This part of the data set records a search for the pressure that brings the lattice parameter c of Ba2TeO (P3m1) to 8.363 Å, to within 0.002 Å, using calculations with PBE in GPAW. Runs can be carried out at 0, 1.5, 3 and 4.5 GPa and at no other settings.

The initial run is made at 0 GPa and gives 8.403 Å.

The value so far was too high, and since pressure usually shortens the lattice parameters, the search moved to 1.5 GPa, which gave 8.395 Å.

Moving in the same direction as before, since the previous step fell short, the next run at 4.5 GPa yields 8.364 Å.

That result lies close enough to the target of 8.363 Å, and no further runs were needed.